Finding the biaxial strain in the (0001) plane that sets the volume per atom of Si7Ge3 (R3m)

The goal is a volume per atom of 22.4 Å³ for Si7Ge3 (R3m), within 0.1 Å³. We vary the biaxial strain in the (0001) plane and calculate with PBE in VASP 6.6.1. Calculations are available only at -1.5, 0, +1.5 and +3 %.

The search begins at 0 %, with a result of 21.3 Å³.

So far the value is too low. The next setting is +3 %, chosen because stretching a crystal usually gives it more volume. It gives 22.4 Å³.

The tolerance is met, and the search ends here.